The task here is to find the strain along [001] under uniaxial stress at which the transverse strain of TaP (I4_1md) comes to 0.28 %, within 0.05 %. We answer it by calculation with r2SCAN in GPAW. Calculations are available only at the following settings: -2, -1, +1 and +2 %.

We begin at -2 % and obtain 0.52 %.

The value so far is too high. Since a crystal that is stretched in one direction usually shrinks across it, the next setting lies on the side that corrects this, and it is -1 %. It gives 0.27 %. This is close enough to the target, and no further run is needed.